# Finding the right share of Ga replaced by Al for a chosen maximum zone-centre vibration frequency in Ga3BP3N (Amm2)

At which share of Ga replaced by Al does the maximum zone-centre vibration frequency of Ga3BP3N (Amm2) reach 525 cm⁻¹, within 6 cm⁻¹? Calculations with MACE-MPA-0 in MACE can answer this. Runs were possible at a fixed set of settings only. These were 0, 33.3, 66.7 and 100 %.

The search begins at 66.7 %, with a result of 486 cm⁻¹. That is too low. One run does not show which way to go, so we try 100 %. It gives 527 cm⁻¹. The target is reached, and the search ends after two runs. To hit 525 cm⁻¹ exactly, the setting would be roughly 98.4 %, judging by interpolation between the runs.